The target is a volume per atom of 9.86 Å³ for Ga2O3 (corundum), within 0.02 Å³. To find the uniaxial strain along y that gives it, runs with r2SCAN in the unnamed code were made. Runs are restricted to -1.41, -1.12, 0 and +2.27 %, and no intermediate settings can be computed.

A first run at 0 % results in 9.64 Å³. Because stretching a crystal usually gives it more volume, a value that is too low calls for a move toward +2.27 %. The run there gives 9.86 Å³. That is close enough to 9.86 Å³, so the search stops after two runs.